I wanted to know at which biaxial strain in the (0001) plane the volume per atom of Bi6Te5Se (P3m1) reaches 32.276 Å³, within 0.060 Å³. I answered this with calculations using PBE+D3(BJ) in Quantum ESPRESSO. Calculations are possible at -3, -2, -1 and 0 % only, and at no other setting.

At 0 %, the first run gives 32.678 Å³.

The current value is too high. From physics, stretching a crystal usually gives it more volume. The next setting is therefore −1 %, and there the value is 32.401 Å³.

The change went the right way but fell short. Going further, to −3 %, gives 31.825 Å³.

The target lies between the results at −3 % and −1 %, so I ran −2 %, which lies between them. It gives 32.114 Å³.

The target of 32.276 Å³ lies between the results for −2 % and −1 %, two neighbouring settings, but neither result is within the tolerance. The closer of the two is −1 %, with 32.401 Å³. A straight line between the two results reaches 32.276 Å³ at about −1.4 %.